**Selection of crystals that contain silver with a given mean nearest-neighbour distance**

Using PBEsol in VASP, the mean nearest-neighbour distance of 12 crystals that contain silver is calculated one candidate at a time until one lies within 0.0400 Å of 2.6059 Å.

The mean atomic mass of each candidate is already known and is listed below.

```
candidate   structure  mean atomic mass (u)
AgCSN          P6_3mc                    41
ScTlAg2S4         I-4                    74
In2Ag2Au         I4mm                   128
BaAg2AsP         I4mm                    92
Cd2FeAgO4        P2/m                    57
MgAg3        P6_3/mmc                    87
Ag2AuAsCl6      Fm-3m                    70
TlAgS2          I-4m2                    94
AgMo3            Cmmm                    99
KCu6AgO4         R-3m                    49
Li2Ag3Au3       P-3m1                   116
Cu2AgAu        P4/mmm                   108
```

For crystals that contain silver, earlier results indicate that the mean nearest-neighbour distance is mostly larger where the mean atomic mass is higher. The choice of candidates follows this. The search begins with AgMo3. Its mean nearest-neighbour distance is 2.6918 Å. The result exceeds the target. The next candidate therefore has a lower mean atomic mass: TlAgS2 (94 u), which gives 2.5887 Å. This crystal satisfies the tolerance and is the one looked for, and the search concludes after two runs.